We look for the biaxial strain in the (010) plane that brings the band gap of Al3In2P4N (Cm) to 0.449 eV (tolerance 0.030 eV), using PBEsol in VASP. Runs are possible only at -2, -1, 0, +1 and +2 %.

The first try uses 0 % and yields 0.618 eV. This exceeds the target, but one result cannot say which way to move. A second run at +2 % gives 0.291 eV. The linear estimate from the last two runs is about +1.0 %. We run at +1 %, the closest available setting, and get 0.457 eV. The run at +1 % gives 0.457 eV, close enough to 0.449 eV. That ends the search after three runs.